We want to find the biaxial strain in the (0001) plane at which TaNbC2 (P-6m2) has a volume per atom of 11.214 Å³, give or take 0.030 Å³. To get there we run WC calculations in GPAW 26.7.0. The list of possible settings is short: -1.5, -0.75, 0, +0.75 and +1.5 %. Nothing outside that list can be run.

First we try 0 %. The result is 11.355 Å³. The result is too high. It helps to recall that stretching a crystal usually gives it more volume. Following that, we try −0.75 %, which gives 11.217 Å³. Close enough, so no further runs are needed.